At which biaxial strain in the (001) plane does the volume per atom of Cu2ZnSnS4 (I-4) reach 19.705 Å³, within 0.020 Å³? We answer this with PBEsol calculations in GPAW. Calculations can be done at -1.6, -0.8, 0, +0.8 and +1.6 % only.

A first calculation at 0 % yields 19.497 Å³.

The last result is too low, and stretching a crystal usually gives it more volume. The next setting is +1.6 %. It yields 19.710 Å³.

This value is within the tolerance of the target. The search took two runs in total.